The question is which of 9 crystals of space group P3_121 that contain oxygen has a band gap of 5.21 eV, within 0.10 eV. The band gap is calculated with HSEsol in VASP, one candidate at a time. Atomic positions and cells were taken from a prior relaxation with PBEsol.

The candidates are listed below together with their known mean atomic mass.

```
candidate  mean atomic mass (u)
SiO2                         20
HfO2                         70
AlPO4                        20
GeO2                         35
CO2                          15
TiO2                         27
AlAsO4                       28
ZrO2                         41
SnO2                         50
```

Among crystals of space group P3_121 that contain oxygen, a higher mean atomic mass has generally gone together with a smaller band gap in earlier results, which helps to decide which candidate to try. First to be calculated is AlPO4, which comes out at 7.51 eV. That is too high, so a crystal with a higher mean atomic mass is chosen next: SnO2, whose mean atomic mass is 50 u. It gives 3.28 eV. Following a straight line through the last two results, the target should lie at a mean atomic mass of about 36 u. The nearest candidate still available is GeO2, with 35 u, and it gives 5.26 eV. This meets the target of 5.21 eV within the tolerance, so this crystal is the match, after three runs.